**Finding a crystal with a set transverse speed of sound among crystals that contain magnesium**

The target is a transverse speed of sound of 2.7 km/s, within 0.1 km/s. The candidates are 10 crystals that contain magnesium. Each run uses PET-OMAD-S in UPET 0.3.1 on one candidate.

The table below lists the known mean atomic mass of each candidate.

| candidate | mean atomic mass (u) |
|---|---|
| Mg3BeSeS3 (R3m) | 32.13 |
| Na8Mg3InPb4 (P-6m2) | 75.03 |
| LaMg2Ag (Heusler) | 73.85 |
| Y3MgTl2 (P-3m1) | 116.63 |
| Mg4CdS5 (I-4m2) | 36.99 |
| Mg2BeCd2Te5 (R3m) | 92.04 |
| Mg2HgTe2Se (I-4m2) | 97.23 |
| YMg (CsCl type) | 56.61 |
| LiMg2Ag3 (P-3m1) | 63.19 |
| CaMgSi (P4/nmm) | 30.82 |

Among crystals that contain magnesium, a higher mean atomic mass mostly goes with a lower transverse speed of sound. The search uses this to pick candidates.

The search starts with LiMg2Ag3. The result is 1.8 km/s. The target is higher than this. A lower mean atomic mass is needed. CaMgSi, with 30.82 u, yields 4.1 km/s. A straight line through the last two results puts the target at a mean atomic mass of about 50.52 u. Among the remaining candidates, YMg comes nearest, at 56.61 u. It gives 2.5 km/s. This is below the target. The next crystal is Mg4CdS5, whose mean atomic mass of 36.99 u is lower. It gives 2.5 km/s. The value is below the target. The next candidate should have a lower mean atomic mass. Mg3BeSeS3 has 32.13 u, and it gives 2.6 km/s. This value is close enough to the target. No further crystal is checked.